For SiO2 (P3_221), we looked for the biaxial strain in the (0001) plane at which the minimum direct gap was 6.20 eV, give or take 0.01 eV. We ran PBE in ABINIT at one setting after another. We did not relax the structures in this step. They had already been relaxed with PBEsol. We could only run calculations at -2, -1, 0, +1 and +2 %, so we limited the search to these settings.

At +2 %, the first calculation gave 6.05 eV. We had started at one end of the range, and the result there was already too low. Because no setting lay further out on that side, the search could only continue in the other direction. The next run used +1 % and returned 6.09 eV. A straight line through the last two runs reached the target at about −1.8 %. The nearest setting available was −2 %, which gave 6.20 eV. The value lay within the tolerance, and the search was complete after three runs.

The runs described so far are gathered in the following table, in the order in which they were done.

| strain (%) | minimum direct gap (eV) |
|---|---|
| 2 | 6.05 |
| 1 | 6.09 |
| −2 | 6.20 |